Matching a required elastic constant C13 within crystals that contain zirconium

Among 11 crystals that contain zirconium, I looked for one with an elastic constant C13 of 56.22 GPa to within 4.00 GPa, running PBEsol in the unnamed plane-wave code on one candidate after the other.

Here is the volume per atom of each candidate, taken from earlier calculations:

| candidate | structure | volume per atom (Å³) |
|---|---|---|
| ZrHfN2 | P-6m2 | 11.599 |
| SrZrTi2O6 | P4/mmm | 11.362 |
| ZrTaAlC | P-6m2 | 15.363 |
| Zr2HfNbN4 | P-6m2 | 11.323 |
| ZrO2 | I4/m | 14.193 |
| ZrTaB2 | P4/mmm | 12.916 |
| Zr4Bi4C | I4/mmm | 31.476 |
| ZrMo2CN2 | P3m1 | 10.647 |
| Zr2HfC2N | P3m1 | 12.301 |
| Zr2HfTiN4 | P4/mmm | 11.172 |
| ZrTiGe | P4/nmm | 17.922 |

Earlier results for crystals that contain zirconium show that those with a larger volume per atom mostly have a lower elastic constant C13. That guides the choice of the next candidate. Starting with Zr2HfTiN4, the calculated elastic constant C13 is 106.59 GPa. Too high. The next candidate is ZrTiGe, whose volume per atom is larger at 17.922 Å³, and it gives 72.06 GPa. The last result lies above the target. Going to a larger volume per atom, the choice is Zr4Bi4C with 31.476 Å³, giving 56.92 GPa. That result is within the tolerance of the target, so this is the crystal the search was after.